**Matching a given Debye temperature among crystals of space group P2/m**

The Debye temperature of 12 crystals of space group P2/m is calculated one candidate at a time, with PET-OMat-S in UPET, until one comes within 20.00 K of 386.31 K.

For each candidate, the mean nearest-neighbour distance has been determined in earlier calculations:

```
candidate,mean nearest-neighbour distance (Å)
Al3Ni2Ag,2.49
TiNb3O8,2.02
FeNi2,2.48
Fe2NiPt,2.60
Co4NiCu2Ru,2.52
In6CoCu2Ag3,2.73
CoNiW2Si8,2.33
Zr2CrMo5N8,2.16
PdPtTe2S2,2.50
ZrHfTi2N4,2.19
NaCrMoS4,2.47
TiNb5Co8Ag2,2.51
```

Among crystals of space group P2/m, earlier calculations indicate that those with a larger mean nearest-neighbour distance generally have a lower Debye temperature, and the selection was made on this basis. FeNi2 is calculated first and gives 465.55 K. The value exceeds the target. The next candidate therefore has a larger mean nearest-neighbour distance: Fe2NiPt, at 2.60 Å, which gives 374.47 K. Its value lies within the tolerance, and it is thus the crystal sought.